The question was which of 10 crystals of space group Pmma reaches an effective electron mass of 0.592 mₑ within 0.020 mₑ, and we answered it by calculating one candidate at a time with PBE in VASP 6.6.1. For each candidate the band gap is already known from earlier calculations:

```
candidate	band gap (eV)
MgZnSnO4	1.254
LaTiNO2	0.848
ZnCdSiO4	1.039
LaZrNO2	1.418
LaHfNO2	1.381
Sc2TaNbO8	2.182
SiGeO4	3.792
ScTaPb2S6	0.502
CuHgSBr	0.447
Sr2ZrHfO6	3.747
```

For crystals of space group Pmma, earlier results show a larger effective electron mass mostly where the band gap is larger, so this trend guides the search. The first candidate is LaTiNO2, whose effective electron mass comes out as 0.485 mₑ. Too low, so a larger band gap was needed next. LaHfNO2, with a band gap of 1.381 eV, yields 0.583 mₑ. This is within the tolerance, so the crystal sought has been found after two runs.